## The Debye temperature of crystals of three elements and the search for a match

Which of 16 crystals of three elements has a Debye temperature of 460.4 K, within 10.0 K? We calculate the Debye temperature for one candidate at a time, with PBEsol in SIESTA 5.4.2. Earlier calculations supply one number per candidate: its volume per atom. The table gives these numbers.

```
candidate,volume per atom (Å³)
HfCrMo2 (P2/m),15.5
Zr2CoCu (Pm),16.4
YTaO4 (Cmmm),13.1
ScAuSn (half-Heusler),22.2
Ga2CS (P3m1),16.1
Ba4TeSe3 (Pm-3m),37.1
Na2PdAs2 (Cmcm),22.3
TiAlAg (P3m1),16.3
LiCuAg (Imma),15.8
MnCdSe2 (R3m),26.6
AlB2As3 (P3m1),16.8
WSiGe (I4mm),14.3
MgSnTe2 (P4/mmm),29.1
Li4BrCl3 (R-3m),17.4
Cu3PSe4 (P-43m),20.6
K2MgH4 (I4/mmm),15.5
```

For crystals of three elements, earlier results point one way. When the volume per atom is larger, the Debye temperature is mostly lower. That helps decide which candidate to try.

The search begins with TiAlAg. The calculation gives 312.1 K. The result is below the target. We turn to a crystal with a smaller volume per atom: YTaO4, at 13.1 Å³. Its result is 469.8 K. This crystal is the one that was sought, and the search stops.